### Selecting from crystals of space group C222_1 a crystal with a wanted effective electron mass

Among 9 crystals of space group C222_1, we seek an effective electron mass of 0.654 mₑ, within 0.010 mₑ. Each trial is one r2SCAN calculation in VASP 6.6.1. A separate method, PBEsol, was used to relax the structures first.

Start from band gap, known for each candidate from earlier calculations.

| candidate | band gap (eV) |
|---|---|
| SnSiO4 | 3.634 |
| Na2ZnSiO4 | 3.796 |
| LuSc2TaO7 | 3.858 |
| LaAs3O9 | 3.606 |
| AlIn2As3 | 0.925 |
| Na2ZnSnO4 | 2.225 |
| Na2ZnPbO4 | 1.192 |
| GeO2 | 4.138 |
| LaSb3O9 | 2.162 |

For crystals of space group C222_1, earlier results show that those with a larger band gap mostly have a larger effective electron mass, so the choice follows band gap.

We start with Na2ZnPbO4: 0.335 mₑ.

To bring the value up, we choose a larger band gap. Na2ZnSnO4 has 2.225 eV and gives 0.351 mₑ.

The result is below the target, so we move to a larger band gap and take LaAs3O9, at 3.606 eV. Result: 0.658 mₑ.

This is the one looked for. It agrees with 0.654 mₑ within the tolerance.